Search over pressure for a target mean nearest-neighbour distance in ZrHfNb2Si4 (Pmmm)

Using PET-OMat-S in UPET, we searched for the pressure that brings the mean nearest-neighbour distance of ZrHfNb2Si4 (Pmmm) to 2.616 Å, with a tolerance of 0.002 Å. Our runs are restricted to 0, 3, 6 and 9 GPa, which means any answer must come from among these points.

The search opened with a run at 3 GPa, which gave 2.627 Å. Since pressure usually brings the atoms closer together, and the value found so far was too high, the search shifted to 9 GPa, where the result was 2.606 Å. A straight line through the last two runs reaches the target at about 6.1 GPa. The nearest available setting is 6 GPa, and the run there gave 2.616 Å. The result matches the target of 2.616 Å within the tolerance, and with three runs made the search was finished.

To close this part of the report, the table below sets out each run in the order in which it was made.

```
pressure (GPa)  mean nearest-neighbour distance (Å)
3                                             2.627
9                                             2.606
6                                             2.616
```